### Step by step: screening crystals of space group Pm for their Young's modulus

Here we search 12 crystals of space group Pm for one with a Young's modulus of 14.7 GPa, with a tolerance of 2.0 GPa. Each step is a SevenNet-0 calculation in SevenNet 0.13.0 for a single candidate.

Here is the mean nearest-neighbour distance for each candidate, as found in earlier calculations.

| candidate | mean nearest-neighbour distance (Å) |
|---|---|
| NiCu4AgSn2 | 2.6374 |
| BiSb3Te4Se2 | 2.9346 |
| Al3GaSb2As2 | 2.5253 |
| AlIn5P6 | 2.5102 |
| CaMg7O2F12 | 2.0312 |
| Al5B3N8 | 1.6961 |
| CoPt3Si3Ge | 2.3939 |
| Pd4PtRuSi3 | 2.4440 |
| Co2Ni3Pd3Ge8 | 2.4170 |
| PtIrSiGe | 2.4560 |
| Ni4Pt2Si5Ge | 2.3742 |
| ZrTiTaNiSi4 | 2.4143 |

When we look at earlier results for crystals of space group Pm, a larger mean nearest-neighbour distance tends to go with a lower Young's modulus. That gives us a sensible way to choose.

To begin, we take Ni4Pt2Si5Ge, which gives 59.9 GPa. The result is above the target. Following the rule of thumb, we move to a larger mean nearest-neighbour distance and choose NiCu4AgSn2 (2.6374 Å), which gives 64.7 GPa. For NiCu4AgSn2 the value went the wrong way, which the rule of thumb did not predict. This shows the mean nearest-neighbour distance is only part of the story, and the search continues. To bring the value down toward the target, we try BiSb3Te4Se2, with a larger mean nearest-neighbour distance of 2.9346 Å. The result is 15.3 GPa. We are now close enough to the target of 14.7 GPa, and this crystal is the one we wanted.